Task: set the biaxial strain in the (0001) plane so that the volume per atom of GeSb2Te4 (R-3m) is 29.118 Å³, within 0.040 Å³. Method: PBEsol. Program: the unnamed code. Calculations can be done at -2.4, -1.2, 0, +1.2 and +2.4 % and at no other setting.

First run at 0 %. Result: 28.842 Å³. The value so far is too low. Since stretching a crystal usually gives it more volume, the next setting is +1.2 %. It gives 29.116 Å³. The result is close enough to the target. No further run is needed.